Among 11 crystals of space group Amm2 that contain arsenic, the task is to find one with an isotopically pure lattice thermal conductivity at 300 K of 49.4 W/(m K), within 1.0 W/(m K). Candidates were run with r2SCAN in the unnamed plane-wave code, one by one. We already know the mean atomic mass for all candidates, as shown below.

| candidate | mean atomic mass (u) |
|---|---|
| In4Sb3As | 112 |
| Al2In2BiAs3 | 90 |
| Al4Sb3As | 69 |
| Al2Ga2SbAs3 | 67 |
| In4SbAs3 | 101 |
| Al2In2As3P | 67 |
| Ga4SbAs3 | 78 |
| Ga4Sb3As | 90 |
| Al4SbAs3 | 57 |
| AlGa2InAs4 | 73 |
| Al3InAs4 | 62 |

For crystals of space group Amm2 that contain arsenic, previous calculations suggest a simple rule: where the mean atomic mass is higher, the isotopically pure lattice thermal conductivity at 300 K is mostly lower. The next candidate is picked accordingly.

A first calculation for Al2Ga2SbAs3 yields an isotopically pure lattice thermal conductivity at 300 K of 30.1 W/(m K).

The result lies below the target. We therefore moved to a lower mean atomic mass and tried Al4SbAs3 (57 u), which gives 50.0 W/(m K).

So this is the crystal we were after, and no further candidates need checking.